Our target is a maximum zone-centre phonon frequency without LO shift of 190.2 cm⁻¹, within 10.0 cm⁻¹, among 13 crystals that contain zinc. Candidates are calculated one at a time with PET-OMat-S in UPET. Below, the candidates are listed together with their known mean atomic mass.

| candidate | mean atomic mass (u) |
|---|---|
| Mn3Zn2In (P4/mmm) | 68.4 |
| Mg2Zn2TeSe3 (R3m) | 68.0 |
| ZnTe (wurtzite) | 96.5 |
| ZnCoO2 (P3m1) | 39.1 |
| ZnHgSeS (P4/mmm) | 94.3 |
| Zn4SnS5 (R3m) | 54.1 |
| ZnCd2Te2Se (Imm2) | 104.1 |
| ZnAl4 (R-3m) | 34.7 |
| MgZnGa2Ge2 (P3m1) | 62.4 |
| Zr2HfZn (Heusler) | 106.6 |
| ZnCd7Te4S4 (R3m) | 93.2 |
| ZnHgS2 (R3m) | 82.5 |
| ZnSiAsP (Cc) | 49.8 |

Among crystals that contain zinc, a higher mean atomic mass has mostly gone together with a lower maximum zone-centre phonon frequency without LO shift in earlier results. This trend guides which candidate we try next. Calculating ZnCd7Te4S4 first, we find a maximum zone-centre phonon frequency without LO shift of 295.5 cm⁻¹. To bring the result down, we pick a crystal with a higher mean atomic mass, namely Zr2HfZn (106.6 u), and obtain 160.1 cm⁻¹. The last two results, joined by a straight line, suggest a mean atomic mass of about 103.6 u. Among the remaining crystals, ZnCd2Te2Se with 104.1 u is closest. Its result is 176.1 cm⁻¹. The value lies below the target, so we move to ZnTe, whose lower mean atomic mass of 96.5 u should help. It gives 170.8 cm⁻¹. The rule of thumb fails for ZnTe, whose result moved away from the target. The mean atomic mass is clearly not all that counts, but we keep going. To bring the result up, we pick a crystal with a lower mean atomic mass, namely ZnHgSeS (94.3 u), and obtain 180.7 cm⁻¹. This is within the tolerance of the target value, so this crystal is the one we were looking for, found after five runs.